Target: a Young's modulus of 301.80 GPa, within 9.00 GPa. Candidates: 13 crystals of space group P-3m1. Each is calculated in turn with r2SCAN in VASP. The following table gives the volume per atom of the candidates. These values come from earlier calculations.

| candidate | volume per atom (Å³) |
|---|---|
| KTlI2 | 44.454 |
| Mg3As2 | 21.106 |
| Pb2SeS | 28.045 |
| KTlBr2 | 36.752 |
| YbMg2Sb2 | 28.032 |
| SrSi2Ge2 | 22.919 |
| AlIn2N3 | 11.184 |
| SrCaO2 | 15.545 |
| KTlCl2 | 32.127 |
| SrCd2Bi2 | 32.738 |
| SiGe | 21.346 |
| Hf2SN2 | 14.120 |
| Mg3Sb2 | 26.175 |

For crystals of space group P-3m1, earlier results link the volume per atom to the Young's modulus. A larger volume per atom mostly means a lower Young's modulus. Candidates are chosen accordingly. The first candidate is Mg3Sb2. Its Young's modulus comes out as 50.71 GPa. The result falls short. The search moves to a smaller volume per atom. The candidate is AlIn2N3, at 11.184 Å³. The result is 303.54 GPa. The condition is fulfilled by this crystal. No further candidates are examined.